### The lattice parameter a across crystals of space group Pm-3m that contain carbon: finding a match

In this exercise we look among 10 crystals of space group Pm-3m that contain carbon for one with a lattice parameter a of 4.5335 Å, within 0.0200 Å. The lattice parameter a is calculated for one candidate at a time with SCAN in VASP.

We can use the mean atomic mass, which is already known for all candidates, and which the table below lists.

```json
[
  {"candidate": "ScHg3C", "mean atomic mass (u)": 131.7},
  {"candidate": "ScCd3C", "mean atomic mass (u)": 78.8},
  {"candidate": "In4CN3", "mean atomic mass (u)": 64.2},
  {"candidate": "Sc3CdC", "mean atomic mass (u)": 51.9},
  {"candidate": "Lu3InC", "mean atomic mass (u)": 130.3},
  {"candidate": "V4CN3", "mean atomic mass (u)": 32.2},
  {"candidate": "La3TlC", "mean atomic mass (u)": 126.6},
  {"candidate": "Sc3InC", "mean atomic mass (u)": 52.3},
  {"candidate": "ZrRu3C", "mean atomic mass (u)": 81.3},
  {"candidate": "Zr4CN3", "mean atomic mass (u)": 52.4}
]
```

For crystals of space group Pm-3m that contain carbon, earlier results suggest that a higher mean atomic mass mostly goes with a larger lattice parameter a. This trend helps us decide which candidate to try next.

1. We begin the search with ScCd3C, obtaining a lattice parameter a of 4.6136 Å.
2. The result lies above the target. Following the rule of thumb, we pick a crystal whose mean atomic mass is lower, namely In4CN3 (64.2 u), and obtain 4.6858 Å.
3. The rule of thumb fails for In4CN3, whose result lies further from the target than before. The mean atomic mass alone does not settle the matter, and we carry on. Because the value is above the target, we look for a lower mean atomic mass and take Sc3CdC (51.9 u). Its result is 4.5382 Å.

This is the crystal we wanted, found after three runs.